Here we look for a crystal among 12 crystals of space group Cm that contain selenium with a density of 6.611 g/cm³, within 0.100 g/cm³, calculating the density with PBEsol in VASP candidate by candidate.

Below is the mean atomic mass of each candidate, known beforehand.

```json
[
  {"candidate": "Ag2HgSiTeSe3", "mean atomic mass (u)": 101.12},
  {"candidate": "Ge3Sn2Se2S3", "mean atomic mass (u)": 70.94},
  {"candidate": "In2Sb2Te5Se", "mean atomic mass (u)": 119.01},
  {"candidate": "LiSbSe2", "mean atomic mass (u)": 71.66},
  {"candidate": "GaAgTeSe", "mean atomic mass (u)": 96.04},
  {"candidate": "ZnCoSe2", "mean atomic mass (u)": 70.56},
  {"candidate": "NbVWSe8", "mean atomic mass (u)": 87.22},
  {"candidate": "Sn2Pb4TeSe2S3", "mean atomic mass (u)": 120.66},
  {"candidate": "Sn3TeSeS", "mean atomic mass (u)": 99.13},
  {"candidate": "Cd4Te2SeS", "mean atomic mass (u)": 101.98},
  {"candidate": "Ca4TeSe3", "mean atomic mass (u)": 65.60},
  {"candidate": "Mg5PbTeSe4S", "mean atomic mass (u)": 67.02}
]
```

Among crystals of space group Cm that contain selenium, a higher mean atomic mass has mostly gone with a higher density in earlier results. That is a useful guide for picking the next candidate. The first crystal calculated is Ca4TeSe3. Its density is 2.993 g/cm³. That is below the target. Next comes Sn2Pb4TeSe2S3, with a higher mean atomic mass of 120.66 u, and it gives 7.335 g/cm³. That is above the target. Next comes Cd4Te2SeS, with a lower mean atomic mass of 101.98 u, and it gives 5.605 g/cm³. A linear estimate based on the last two results gives a mean atomic mass of about 112.84 u. Since In2Sb2Te5Se is nearest among those left, at 119.01 u, it is calculated next and gives 6.640 g/cm³. That matches 6.611 g/cm³ within the tolerance, so this crystal is the one sought, found after four runs.